# Finding the pressure at which ZnSn3O4 (P4mm) reaches the wanted minimum direct gap

Goal: the pressure at which the minimum direct gap of ZnSn3O4 (P4mm) reaches 1.62 eV, within 0.02 eV. Calculations with r2SCAN+rVV10 in the unnamed code answer this. Calculations can be run at 0, 1.5, 3, 4.5 and 6 GPa and at no other settings.

Run 1 at 0 GPa gives 1.92 eV.

Result of the first run: too high, at the end of the range of settings. The search therefore continues on the one remaining side, with 3 GPa, which gives 1.72 eV.

By a straight line through the last two points, the target lies near 4.5 GPa. At 4.5 GPa, the closest available, the result is 1.66 eV.

A straight line through the last two runs reaches the target at about 5.5 GPa. The nearest available setting, 6 GPa, gives 1.61 eV.

This meets the target: 6 GPa, with 1.61 eV, after four runs.